The question is which biaxial strain in its plane brings the minimum optical phonon frequency of WMoS4 (single layer) to 119.4 cm⁻¹, within 0.6 cm⁻¹. Calculations with GFN1-xTB in tblite answer it. The set of possible settings is limited to -2, -1, 0, +1 and +2 %.

First setting: 0 %. Result: 116.3 cm⁻¹. The value is too low, and one run gives no direction. So the next run is at +2 %. It gives 111.1 cm⁻¹. A straight line through the last two results points to roughly -1.2 %. The next run uses -1 %, the nearest setting. It yields 119.2 cm⁻¹. This meets the target of 119.4 cm⁻¹ within the tolerance. The search stops after three runs.